The task is to find which of 9 crystals of space group I4mm has a density of states near the Fermi level of 0.13 states/eV per atom, within 0.02 states/eV per atom. The density of states near the Fermi level is calculated for one candidate at a time, with LDA in VASP.

The table below shows the volume per atom for each candidate. These values come from earlier calculations.

```
candidate,volume per atom (Å³)
GaBiTeO2,16.815
WMoO5,17.348
Ti3NbGe2,15.546
AlBiTeO2,17.210
Ti2VC2N,9.122
TaNbVC3,10.229
Cd4GeTe2S3,22.971
Fe2Co2Pd,11.358
InBiTeO2,18.299
```

The candidates are crystals of space group I4mm. For such crystals of space group I4mm, earlier results link a larger volume per atom with a lower density of states near the Fermi level in most cases. The choice relies on this link. The opening candidate is Fe2Co2Pd, with a result of 0.81 states/eV per atom. The result is too high. Next comes Cd4GeTe2S3, with a larger volume per atom of 22.971 Å³. Its value is 0.13 states/eV per atom. This crystal is the one sought. The search ends.